This section looks for the share of N replaced by C at which the volume per atom of Zr3HfN4 (I4/mmm) comes to 12.736 Å³ (to within 0.050 Å³). The calculations use PBE in Quantum ESPRESSO. The choice of settings is limited to 0, 37.5, 50, 75 and 100 %, and no further values can be calculated.

We begin at 37.5 %, which gives 12.372 Å³. Too low, then. Since one run alone does not indicate the direction, we make a second at 0 % and obtain 12.020 Å³. A straight line through the last two runs reaches the target at about 76 %. The nearest available setting is 75 %, which gives 12.704 Å³. This is within the tolerance of the target, and the search is complete.